The density of AlNi (CsCl type) should come to 5.980 g/cm³, within 0.010 g/cm³. The pressure that achieves this is sought with MEAM in LAMMPS. Runs are possible only at 0, 2, 4 and 8 GPa.

At 8 GPa, the first result is 6.252 g/cm³.

Because pressure raises the density, a value that is too high calls for a move toward 4 GPa. There the result is 6.119 g/cm³.

By a linear estimate, the target lies near -0.2 GPa. The next run uses the nearest setting, 0 GPa, and returns 5.974 g/cm³.

That meets the target: 0 GPa, with 5.974 g/cm³, after three runs.